The task is to find, among 9 crystals that contain oxygen, one with an effective hole mass of 3.746 mₑ within 0.090 mₑ. Each candidate is calculated in turn with MS2 in GPAW. The crystal structures were relaxed beforehand with another method, PBEsol.

Known band gaps of the candidates, from earlier calculations, are listed below.

| candidate | structure | band gap (eV) |
|---|---|---|
| Li2TiWO6 | R3 | 3.90 |
| Ga2CoO4 | spinel | 1.35 |
| CdCO3 | R-3c | 3.15 |
| CsRbO2 | Imm2 | 2.33 |
| MgZnAl4O8 | F-43m | 4.73 |
| MgZn8CdO10 | P3m1 | 0.32 |
| GeTeO4 | Cmmm | 0.47 |
| Si2N2O | Cmc2_1 | 5.43 |
| HfSi2O6 | C2 | 5.47 |

To choose the next candidate, use the trend seen earlier for crystals that contain oxygen: those with a larger band gap mostly have a larger effective hole mass. The first candidate is CdCO3, with an effective hole mass of 1.636 mₑ. That is too low, so a crystal with a larger band gap comes next: HfSi2O6, with a band gap of 5.47 eV. It gives 3.742 mₑ. The search therefore ends here, after two runs, with the crystal that reaches 3.746 mₑ.